The question is which share of Ge replaced by Si brings the mean nearest-neighbour distance of Ge (diamond) to 2.4243 Å, within 0.0050 Å. Calculations with Tersoff in LAMMPS 22 Jul 2025 answer it. The set of possible settings is limited to 0, 12.5, 50, 75 and 100 %.

Starting at 75 % yields 2.3670 Å. That is too low. The direction is not yet clear, so a second run follows at 12.5 %. It gives 2.4246 Å.

This is close enough to 2.4243 Å. The search is complete. Between the runs, the value 2.4243 Å would fall at roughly 12.8 %.